Among crystals that contain titanium, a crystal with the wanted maximum zone-centre phonon frequency without LO shift

This search covers 10 crystals that contain titanium and looks for a maximum zone-centre phonon frequency without LO shift of 583.85 cm⁻¹ within 10.00 cm⁻¹, using MACE-MPA-0 as implemented in MACE 0.3.16 for one candidate after another. Earlier calculations give the mean nearest-neighbour distance for each candidate, as listed below.

| candidate | mean nearest-neighbour distance (Å) |
|---|---|
| ZrTi3Si3Ge (Pm) | 2.52 |
| TiNb3O8 (P2/m) | 2.02 |
| HfTi3Se8 (I-42m) | 2.53 |
| TiMnGa2 (Pmmm) | 2.70 |
| TiTa2 (cubic Laves) | 2.89 |
| HfTiWC (R3m) | 2.34 |
| TiTaGe (P-62m) | 2.60 |
| ZrTi2NbO8 (P-4m2) | 1.98 |
| TiF2 (fluorite) | 2.25 |
| TiVCrN3 (P3m1) | 2.05 |

For crystals that contain titanium, earlier results show a maximum zone-centre phonon frequency without LO shift that is mostly lower where the mean nearest-neighbour distance is larger. We let this guide which candidate to try.

First up is TiMnGa2, with a result of 256.09 cm⁻¹. To bring the value up we choose a smaller mean nearest-neighbour distance: TiNb3O8 has 2.02 Å and gives 553.28 cm⁻¹. Too low. The next candidate is ZrTi2NbO8, with a smaller mean nearest-neighbour distance of 1.98 Å, and it gives 643.46 cm⁻¹. This search ended without a match. Going by the results so far and the rule that guided the search, the crystal we want should have a mean nearest-neighbour distance between 1.98 Å and 2.02 Å, but none of the candidates we have not yet tried falls in that range. The closest we came was TiNb3O8, at 553.28 cm⁻¹.